In this example we search among 13 crystals of space group P3m1. The goal is a minimum direct gap of 2.109 eV, within 0.100 eV. We run HSE06@PBE calculations in GPAW 26.7.0, one candidate after another. Keep in mind how the structures were prepared. They were relaxed earlier with PBE.

The mean atomic mass does not need to be calculated. The table below gives it for every candidate.

| candidate | mean atomic mass (u) |
|---|---|
| Y3GaN4 | 49.1 |
| Al5GaAs6 | 54.5 |
| AlGa2B3N6 | 23.6 |
| BaSrCaMgSn2O8 | 46.8 |
| Zn2CdTe3 | 104.3 |
| Al5GaN6 | 24.1 |
| Mg2Hg4SeS5 | 90.9 |
| Na3Li3As2 | 30.0 |
| Zn3CdSe2S2 | 66.3 |
| Cd5HgSe4S2 | 95.2 |
| Al2Ga3In3P8 | 53.5 |
| CaZnO2 | 34.4 |
| Al5GaP6 | 32.5 |

For crystals of space group P3m1, a higher mean atomic mass mostly goes with a smaller minimum direct gap. Earlier results show this. It helps us pick the next candidate. The first candidate is Al2Ga3In3P8. Its minimum direct gap comes out as 1.542 eV. The result is below what we want. We turn to BaSrCaMgSn2O8, which has a lower mean atomic mass of 46.8 u. Its calculation gives 3.667 eV. By a straight line through the last two points, the target lies near 51.7 u in mean atomic mass. Y3GaN4 (49.1 u) is nearest and gives 2.054 eV. This is the crystal we were looking for. The search stops here.